We seek the thickness of a film with (110) faces at which GaAs (zinc blende) has a band gap of 1.48 eV, to within 0.04 eV, and we use PBE in Quantum ESPRESSO to find it. The setting must come from the list 4.1, 8.2, 12.2 and 16.3 Å, as these are the only values at which a run is possible.

At 12.2 Å, the starting point, the calculation yields 0.87 eV. The result lies below the target. Since a single run does not show the direction, we try 4.1 Å next and obtain 1.50 eV. That meets the target: at 4.1 Å the value is 1.50 eV, after two runs.